## Screening of crystals of space group C2 for a target formation energy

Calculations with PBE in Quantum ESPRESSO are made, candidate by candidate, to find which of 14 crystals of space group C2 reaches a formation energy of −1.3146 eV/atom within 0.1000 eV/atom.

Each candidate is listed below with its known mean atomic mass.

```
candidate         mean atomic mass (u)
SiGe3Sn2N8                          43
Y2Sc4AlGa3In2N12                    41
Ti2SiGe3                            57
Ta3Si4Ge2                           89
LuScGe2O7                           43
ZnHg2Te3                           142
Ca2WMoO8                            41
Li4SiCO6                            14
Zn2CdO3                             49
Ti2Si3Ge                            42
Cd4P6ICl                            66
GeCO4                               25
HfTiSi3Ge                           64
Al7Sb4P3                            55
```

Among crystals of space group C2, a higher mean atomic mass has mostly gone with a higher formation energy in earlier results. The choice of candidate is guided by this. The formation energy of Ti2SiGe3, taken first, comes out as −0.4368 eV/atom. A lower mean atomic mass is sought because the last value is too high. The candidate GeCO4 (25 u) is taken and gives −1.2473 eV/atom. The target of −1.3146 eV/atom is met, so this is the crystal that was looked for.